Share of Ta replaced by Mo as a control parameter for the density of states near the Fermi level of TaC (rock salt)

The question addressed here is at which share of Ta replaced by Mo the density of states near the Fermi level of TaC (rock salt) reaches 0.429 states/eV per atom, within 0.010 states/eV per atom. It is answered by PBEsol calculations in Quantum ESPRESSO. Calculations can be carried out only at 0, 25, 50, 75 and 100 %.

The search begins at 75 %, where the value is 0.535 states/eV per atom. The value exceeds the target. Since one run does not indicate the direction of change, a second calculation is made at 100 %. It gives 0.600 states/eV per atom. The straight line through the two most recent results meets the target at roughly 34 %. At 25 %, the nearest setting that can be used, the calculation gives 0.402 states/eV per atom. The results at 25 % and 75 % lie on opposite sides of the target. At 50 %, between these two settings, the value is 0.471 states/eV per atom. Neither 25 % nor 50 % gives a result within the tolerance, although they are neighbouring settings and the target, 0.429 states/eV per atom, lies between their results. The closest result is 0.402 states/eV per atom, for 25 %. A linear estimate places the target at about 35 %.